**Solution: choosing the biaxial strain in the (0001) plane that gives Sc4InN5 (R-3m) its wanted density**

Using MACE-MPA-0 in MACE 0.3.16, runs at several settings of biaxial strain in the (0001) plane are made until the density of Sc4InN5 (R-3m) lies within 0.020 g/cm³ of 4.974 g/cm³. Results can be obtained for -2, -1, 0, +1 and +2 %, and for no other settings.

The first run, at 0 %, gives 5.129 g/cm³.

Here the value is too high. It is known that stretching a crystal usually lowers its density, so +2 % is chosen next. The run gives 4.978 g/cm³.

That result is close enough to the target of 4.974 g/cm³, and the search stops after two runs.